### Finding the biaxial strain in the (100) plane that gives W2MoSi6 (C222) a desired density

For W2MoSi6 (C222), the biaxial strain in the (100) plane is sought at which its density comes to 8.62 g/cm³, within 0.02 g/cm³, by means of r2SCAN calculations performed with GPAW. Calculations are available only at -1.6, -0.8, 0, +0.8 and +1.6 %, so the answer can be given only in terms of these settings.

The first run, at 0 %, gives 8.71 g/cm³. The present value is too high. Given that stretching a crystal usually lowers its density, the appropriate step is towards +0.8 %, and the run at that setting returned 8.61 g/cm³. This lies within the tolerance of the target, and the search therefore ends here. By interpolation between the runs, a value of exactly 8.62 g/cm³ corresponds to a setting of about +0.720 %.